One at a time, 12 crystals of space group Cm are calculated with PET-OMat-S+D3(BJ) in UPET 0.3.1 until one shows a volume per atom of 14.11 Å³, within 0.70 Å³.

For every candidate the mean atomic mass is already known, as listed below.

```
candidate	mean atomic mass (u)
TiSiGeN4	29.23
GaAl3N4	25.84
Al2InSb2As	81.20
Ga5InSe4S2	70.29
GaIn4Sb2P3	86.54
Cd5PbTeS5	88.10
PtSn2Se4S2	90.28
Zr2Se3S	75.24
ZnHgSe2	105.98
WMo2S6	63.12
Y2AlGaN4	41.32
Ti2TaVO8	37.97
```

For crystals of space group Cm, earlier results indicate that the volume per atom is mostly larger where the mean atomic mass is higher. The search uses this as a guide.

For ZnHgSe2, the first candidate, the result is 25.92 Å³.

Next, because the value is too high, comes WMo2S6, whose mean atomic mass of 63.12 u is lower. Its result is 17.53 Å³.

On a straight line through the two latest results, the target lies near a mean atomic mass of 45.65 u. Among the remaining candidates, Y2AlGaN4 (41.32 u) is closest and yields 14.48 Å³.

The crystal thus meets the target within the tolerance, and the search ended.